### ZnHg2SeS2 (P3m1): choosing the thickness of a film with (11-20) faces to reach a target band gap

Using PBE in the unnamed plane-wave code, we look for the thickness of a film with (11-20) faces at which the band gap of ZnHg2SeS2 (P3m1) equals 1.166 eV to within 0.040 eV. The choice is limited to 4.2, 6.2, 8.3 and 10.4 Å. Runs at other settings are not possible.

Our starting point is 4.2 Å, which gives 1.550 eV. Because the first run already sat at the end of the range and came out too high, every remaining setting lies on one side of it. We therefore continued with 8.3 Å and obtained 0.996 eV. The target lies between the results at 4.2 Å and 8.3 Å, so we try 6.2 Å, which lies between them. It gives 1.154 eV. That is close enough to the target of 1.166 eV, and the search stops after three runs.

Below, the same runs are set out in a single table, in the order in which they were carried out.

```json
[
  {"thickness (Å)": 4.2, "band gap (eV)": 1.550},
  {"thickness (Å)": 8.3, "band gap (eV)": 0.996},
  {"thickness (Å)": 6.2, "band gap (eV)": 1.154}
]
```